On the biaxial strain in the (0001) plane needed for a given basal-plane lattice thermal conductivity at 300 K in GeSiC2 (R3m)

Which biaxial strain in the (0001) plane gives GeSiC2 (R3m) a basal-plane lattice thermal conductivity at 300 K of 177 W/(m K), within 3 W/(m K), is determined here by calculations with PET-OMAD-S+D3(BJ) in UPET. Runs could be performed at 0, +1, +2 and +3 % and at no other settings.

The first run, at 0 %, gives 223 W/(m K). With the first run placed at the extreme end of the range and its result too high, the search could only move in one direction. +2 % was therefore tried next, giving 175 W/(m K). That result is within the tolerance, and no further runs were needed.